Looking for the pressure that puts the density of P (Pa-3) at 3.831 g/cm³ to within 0.010 g/cm³, using r2SCAN+D3(BJ) calculations in VASP. The available settings are limited to 0, 1.5, 3, 4.5 and 6 GPa, and the answer must be sought among these.

The first run, at 0 GPa, gives 1.469 g/cm³. The value so far is too low. Since pressure raises the density, the next run uses 3 GPa, which gives 3.757 g/cm³. Good direction, too small a step. Going further to 4.5 GPa gives 3.795 g/cm³. From a straight line through the two latest results, the target should be near 5.9 GPa. At 6 GPa, the closest option, the result is 3.832 g/cm³. Close enough to 3.831 g/cm³, so we're done.